## Identifying one of the crystals that contain tin with a specified bulk modulus

Of 11 crystals that contain tin, the one whose bulk modulus equals 42.4 GPa to within 4.0 GPa is to be identified. Calculations are done singly, with PET-MAD-S 1.6 using UPET.

The candidates and their mean nearest-neighbour distance, as obtained in earlier calculations, are as follows.

```
candidate	structure	mean nearest-neighbour distance (Å)
Ge4Sn3Te6Se	Cm	2.856
GeSn5C4	R3m	2.225
GeSnTeS	Cm	2.603
Si6GeSn3C2	P3	2.057
CuAgSnSe3	Cm	2.468
CdAg5Sn2	Pmm2	2.961
Si3GeSn2N8	R3m	1.917
Si4Ge6SnPb	Pmm2	2.445
Si4Ge2SnC3	P3m1	2.008
Ca3La3Sn2	Pmmm	3.511
Ge2SnPb3	P3m1	2.773
```

In earlier work on crystals that contain tin, crystals with a larger mean nearest-neighbour distance have mostly shown a lower bulk modulus. The next candidate is chosen with this in mind.

1. The search began with Ca3La3Sn2. Its bulk modulus came out as 37.5 GPa.
2. The value lies below the target. The next calculation was for Ge4Sn3Te6Se, which has a smaller mean nearest-neighbour distance (2.856 Å), and the result was 27.8 GPa.
3. The rule of thumb did not hold for Ge4Sn3Te6Se, whose result lies further from the target. The mean nearest-neighbour distance alone is not decisive, so the search proceeds. As the value is too low, the search moved to a smaller mean nearest-neighbour distance, choosing Ge2SnPb3 (2.773 Å). The calculation gave 42.1 GPa.

This identifies the crystal in question, and no further candidates were examined.